# Finding the right strain along [1-100] under uniaxial stress for a chosen uniaxial stress in HfNb2Mo3N6 (P3m1)

At which strain along [1-100] under uniaxial stress does the uniaxial stress of HfNb2Mo3N6 (P3m1) reach 11.850 GPa, to within 1.000 GPa? Calculations with PBEsol in VASP can answer that. Not every setting is open to calculation. Runs can be carried out at -3, -1.5, +1.5 and +3 % only.

To begin with, a calculation at −3 % yields −13.961 GPa. It is well established that more stretching needs more tensile stress. Given that the current value is too low, +1.5 % is the natural next choice, and it yields 6.077 GPa. Drawing a straight line through the last two results points to roughly +2.8 %. The closest setting on offer, +3 %, yields 11.960 GPa. Close enough: the search is complete.